Goal: find, among 15 films that contain selenium, a crystal whose work function is 4.617 eV within 0.060 eV. Calculations use r2SCAN in VASP, one candidate at a time. Earlier calculations already give the mean nearest-neighbour distance of every candidate, listed below.

\begin{tabular}{lrrr}
\hline
candidate & crystal structure & film & mean nearest-neighbour distance (Å) \\
\hline
Cs2PdPt2Se4(110) & Fmmm & 11.4 Å & 2.6959 \\
Ni3Se4(001) & C2/m & 5.3 Å & 2.2237 \\
Pd4Se(001) & P-42\_1c & 11.3 Å & 2.4572 \\
NiSe(10-10) & NiAs type & 6.3 Å & 2.4261 \\
Rb2Pd3Se4(010) & Fddd & 8.3 Å & 2.6591 \\
TlAuSe2(100) & I-4m2 & 3.7 Å & 2.5424 \\
Sn2TeSe(11-20) & R-3m & 6.5 Å & 2.9454 \\
NiTeSe(11-20) & P3m1 & 7.5 Å & 2.3729 \\
ZrSiSe(100) & P4/nmm & 5.4 Å & 2.6554 \\
LaSe(110) & rock salt & 12.8 Å & 2.9930 \\
Ti5Te2Se3(11-20) & – & 8 Å, Te at the surface & 2.5302 \\
In2TeSe(11-20) & R-3m & 8.5 Å & 2.8687 \\
Sn4PbTe4Se(100) & I4/mmm & 6.6 Å & 2.9546 \\
PdTeSe(11-20) & P3m1 & 9.8 Å & 2.5143 \\
Pb2SeS(11-20) & R-3m & 6.5 Å & 2.8838 \\
\hline
\end{tabular}

Guiding the choice: in earlier results for films that contain selenium, those with a larger mean nearest-neighbour distance mostly had a smaller work function. A first calculation on Rb2Pd3Se4(010) returns 4.468 eV. Too low. Next is ZrSiSe(100), which has a smaller mean nearest-neighbour distance (2.6554 Å), giving 4.486 eV. The result lies below the target, so the search moves to a smaller mean nearest-neighbour distance. TlAuSe2(100), at 2.5424 Å, gives 5.599 eV. No crystal found for the target of 4.617 eV. According to the guiding rule and the results collected, a suitable crystal would have its mean nearest-neighbour distance somewhere from 2.5424 Å to 2.6554 Å. None of the remaining untried candidates has a mean nearest-neighbour distance in that window. Closest was ZrSiSe(100), at 4.486 eV.